### CrB (I4_1/amd): finding the shear strain between [110] and [001] that gives the wanted mean nearest-neighbour distance

The task: find the shear strain between [110] and [001] at which CrB (I4_1/amd) has a mean nearest-neighbour distance of 1.9532 Å, within 0.0010 Å. We use PBEsol in VASP for each run. Keep the available settings in mind. They are 0, +2.25, +4.5 and +6.75 %, and nothing in between.

The first try is at +6.75 %, and it gives 1.9273 Å. Since the first setting was at the end of the list and gave a value that is too low, the remaining settings all lie on one side. We take +2.25 %. The result is 1.9443 Å. A straight line through the last two points meets the target at roughly -0.1 %. So we try 0 % next. The result is 1.9532 Å. That falls within the tolerance. We are done after three runs.